HfWN2 (P-6m2), Fermi velocity. Want 2.894 ×10⁵ m/s, within 0.010 ×10⁵ m/s. Will scan strain along [0001] under uniaxial stress. PBE calculations in ABINIT 10.8.3. The available settings are -2.4, -1.6, -0.8 and 0 %. Nothing in between can be run.

Initial setting 0 %. Got 2.658 ×10⁵ m/s. The value from the first run was too low. That run was already at an end of the available settings. So the search moves to the one side left. Next is -0.8 %, with 2.696 ×10⁵ m/s. Right direction, not far enough. Next: -1.6 %. It gives 2.772 ×10⁵ m/s. A line through the last two points hits the target near -2.88 %. Closest option is -2.4 %. Got 2.890 ×10⁵ m/s. That is within the tolerance. We stop here.

Table of runs, in order:

| strain (%) | mean Fermi velocity (×10⁵ m/s) |
|---|---|
| 0 | 2.658 |
| -0.8 | 2.696 |
| -1.6 | 2.772 |
| -2.4 | 2.890 |